The target is a Fermi velocity of 16.113 ×10⁵ m/s for Sb (Pm-3m), with a tolerance of 0.020 ×10⁵ m/s. We vary the pressure and compute each setting with LDA in Elk 10.4.9. We take the crystal structures as relaxed with PBE and do not relax them again. We restrict the calculations to the settings 0, 1, 2 and 3 GPa, since the setup admits no others.

The first run, at 0 GPa, gives 15.865 ×10⁵ m/s. The first run uses the outermost setting and returns a value that is too low, so every remaining candidate lies on one side of it. The next run uses 1 GPa and gives 16.002 ×10⁵ m/s.

A straight line through the last two runs reaches the target at about 1.8 GPa. The nearest available setting is 2 GPa, and it gives 16.126 ×10⁵ m/s. The result meets the target of 16.113 ×10⁵ m/s within the tolerance, so the search stops here.